Let's find which biaxial strain in the (110) plane brings the volume per atom of GeO2 (rutile) to 9.67 Å³, within 0.01 Å³. The calculations use PBEsol in Quantum ESPRESSO. Runs exist for 0, +0.5, +1 and +1.5 %. Those are the only settings we can pick from.

The first run, at 0 %, gives 9.44 Å³. The current value is too low. It is known that stretching a crystal usually gives it more volume. Following that, the next setting is +1 %, with a result of 9.60 Å³.

A linear estimate from the last two points puts the target near +1.44 %. So we go to +1.5 %, the closest available setting, and get 9.68 Å³. This is close enough to the target of 9.67 Å³, and we can stop.